# Finding the pressure that gives SnSb (P6/mmm) a chosen maximum zone-centre phonon frequency without LO shift

For SnSb (P6/mmm), we look for the pressure at which the maximum zone-centre phonon frequency without LO shift equals 141.5 cm⁻¹ within 2.0 cm⁻¹. Each run uses LDA in CP2K. We can run the calculation only at 0, 1.5, 3 and 6 GPa.

At 0 GPa, the starting point, the calculation yields 130.9 cm⁻¹. With the first run at the outermost setting and its value too low, all remaining settings lie on a single side. The calculation therefore continues with 1.5 GPa, which yields 140.9 cm⁻¹. This lies within the tolerance, and the search ends after two runs.